The goal is to find the biaxial strain in the (0001) plane that gives SiO2 (P3_221) a band gap of 6.67 eV, within 0.02 eV. Calculations with SCAN+rVV10 in VASP are used for this. Results can be computed for -2, -1, 0, +1 and +2 %, but not for any other setting.

The first calculation is at +1 %. The result is 6.48 eV. The result is below the target. With only one run, the direction is not yet known. A second run at -1 % gives 6.62 eV. A straight line through the last two runs reaches the target at about -1.7 %. The nearest available setting is -2 %. It gives 6.70 eV. The settings -2 % and -1 % are neighbours. The target of 6.67 eV lies between their results. Neither result is within the tolerance. The closest one is -2 %, with 6.70 eV. A straight line between the two results reaches the target at about -1.6 %.